Out of 10 crystals of three elements, which one has a shear modulus of 29.5 GPa within 3.0 GPa? Candidates are calculated one at a time with PBE in VASP 6.6.1 to answer this.

The table below lists the volume per atom for each candidate, taken from earlier calculations.

```json
[
  {"candidate": "ZrRuSi2", "structure": "P4/mmm", "volume per atom (Å³)": 15.289},
  {"candidate": "ScAlO3", "structure": "R-3", "volume per atom (Å³)": 10.304},
  {"candidate": "Tl2SnF6", "structure": "P-3m1", "volume per atom (Å³)": 18.230},
  {"candidate": "Al3AsN2", "structure": "P3m1", "volume per atom (Å³)": 13.921},
  {"candidate": "Al4BiP3", "structure": "Amm2", "volume per atom (Å³)": 23.454},
  {"candidate": "Mg5ZnO6", "structure": "Cmmm", "volume per atom (Å³)": 9.688},
  {"candidate": "GaIn3N4", "structure": "P-43m", "volume per atom (Å³)": 14.929},
  {"candidate": "CsNaF2", "structure": "P4/mmm", "volume per atom (Å³)": 22.924},
  {"candidate": "GaAlSb2", "structure": "Pmc2_1", "volume per atom (Å³)": 30.102},
  {"candidate": "SrMg2N2", "structure": "P-3m1", "volume per atom (Å³)": 14.676}
]
```

Among crystals of three elements, earlier results indicate that a larger volume per atom usually goes with a lower shear modulus. That trend is used to guide the search. For the first candidate, Al4BiP3, the calculated shear modulus is 37.0 GPa. As the result lies above the target, the search continues with GaAlSb2, where the volume per atom is larger at 30.102 Å³, and obtains 28.8 GPa. This is the crystal we were looking for, so the search stops here.